**Finding the pressure at which BiSCl (Pnma) reaches a chosen lattice parameter a**

Calculations with PBE+D3(BJ) in GPAW 26.7.0 are used to find out which pressure brings the lattice parameter a of BiSCl (Pnma) to 7.3649 Å, to within 0.0200 Å. No settings other than 0, 1.5, 3 and 6 GPa can be used in the calculations.

Starting at 0 GPa, the calculated value is 7.7766 Å.

At this stage the value is too high. Since pressure usually shortens the lattice parameters, the search moved to 1.5 GPa, and the calculation there gave 7.6475 Å.

Drawing a straight line through the last two results puts the target at about 4.8 GPa. The closest available setting is 6 GPa, and there the value is 7.3751 Å.

With this value inside the tolerance, the search is finished.